Question: for which pressure is the volume per atom of Mg6Sb3As (R-3m) equal to 26.0 Å³, within 0.1 Å³? I settle it with calculations at the SevenNet-0 level in SevenNet. For the calculations, I am limited to 0, 1, 2, 3 and 4 GPa.

My first calculation is at 0 GPa, and the result is 27.7 Å³. With the value too high, I use the fact that pressure lowers the volume per atom and pick 1 GPa next. This gives 27.1 Å³. A straight line through the last two runs reaches the target at about 2.8 GPa. The nearest available setting is 3 GPa, which gives 26.0 Å³. I am now within the tolerance of the target and stop after three runs.